We look for the biaxial strain in the (10-10) plane at which the strain normal to the plane of Si4Sn (R-3m) reaches -0.7 %, within 0.1 %, using PBE in VASP. The available settings are -2.4, -1.2, +1.2 and +2.4 %, and runs are limited to these.

A first run at +2.4 % returns -1.3 %. It is known that a crystal that is stretched in a plane usually gets thinner across it. As the current value is too low, the search moves to +1.2 % and obtains -0.7 %. This lies within the tolerance of the target, so the search ends after two runs.